# Tuning the mean nearest-neighbour distance of CoPdSO (R3m) by biaxial strain in the (11-20) plane

The question for this entry: at which biaxial strain in the (11-20) plane does the mean nearest-neighbour distance of CoPdSO (R3m) reach 1.990 Å, within 0.002 Å? We answer it with PBEsol calculations in VASP. The setup allows runs at -2, -1, 0, +1 and +2 % and at nothing in between.

We start at +2 % and get 2.036 Å.

Our last value was too high, and since stretching a crystal usually moves its atoms apart, we know where to look next. The run at +1 % gives 2.026 Å.

A straight line through the last two runs reaches the target at about -2.6 %. The nearest setting we can use is -2 %, and it gives 1.990 Å.

That is close enough to 1.990 Å to count, so the search ends after three runs.